Calculations with PBE+D4 in VASP are used to find, among 13 crystals of two elements, one with a band gap of 3.95 eV within 0.20 eV. Each calculation treats a single candidate. Before these calculations, the structures were relaxed with PBE.

The mean atomic mass of each candidate is already known and is listed in the following table.

```
candidate,mean atomic mass (u)
Al2O3 (C2/m),20.4
Cu3Sb (Pmmn),78.1
BeS (zinc blende),20.5
KCl (CsCl type),37.3
Si3N4 (I-43d),20.0
CuSe (wurtzite),71.3
InHg (R-3m),157.7
AgI (zinc blende),117.4
CuO (P6_3mc),39.8
SiO2 (P6_3/mmc),20.0
AlAu (R-3m),112.0
ZnS (P6_3mc),48.7
ZnO (P6_3mc),40.7
```

The selection relies on a trend found earlier for crystals of two elements: a higher mean atomic mass mostly accompanies a smaller band gap. The first calculation, for CuSe, yields a band gap of 0.00 eV. Too low a result calls for a lower mean atomic mass. The candidate Si3N4, at 20.0 u, gives 4.04 eV. This is the crystal that was looked for, and the search stops here.